Finding the share of As replaced by P at which AlAs (rock salt) reaches a target mean nearest-neighbour distance

The mean nearest-neighbour distance of AlAs (rock salt) should come to 2.523 Å, within 0.005 Å. Calculations in VASP with r2SCAN show at which share of As replaced by P this happens. Runs are possible only at 0, 25, 50, 75 and 100 %.

We start at 75 % and get 2.549 Å. The value lies above the target, and a single point gives no direction. We therefore try 50 % and get 2.575 Å. A straight line through the last two results puts the target at roughly 100 %. At 100 %, the nearest setting available, the value is 2.522 Å. That is within the tolerance. The search ends after three runs.